# Searching among crystals of space group P4/mmm for a crystal with a chosen elastic constant C33

Calculations at the r2SCAN level in VASP are used here to find, one by one, which of 10 crystals of space group P4/mmm has an elastic constant C33 of 347.66 GPa, within 10.00 GPa. Earlier calculations already provide mean nearest-neighbour distance for all candidates, summarised in this table.

| candidate | mean nearest-neighbour distance (Å) |
|---|---|
| HfCrC2 | 2.20 |
| BaNbPO2 | 2.34 |
| NaLaAsI | 3.07 |
| TaRh | 2.79 |
| NbAl | 2.83 |
| CoNi | 2.43 |
| Mg4GeSn | 2.82 |
| NiRu | 2.57 |
| ScAlN2 | 2.16 |
| KHf2BiO6 | 2.20 |

For crystals of space group P4/mmm, earlier results indicate that elastic constant C33 mostly falls where mean nearest-neighbour distance is larger. The search uses this to pick candidates. The first candidate is HfCrC2, with an elastic constant C33 of 474.45 GPa. Since the result is too high, CoNi is chosen next for its larger mean nearest-neighbour distance of 2.43 Å, and it gives 346.70 GPa. Here the result is within the tolerance around the target 347.66 GPa, so this is the crystal sought.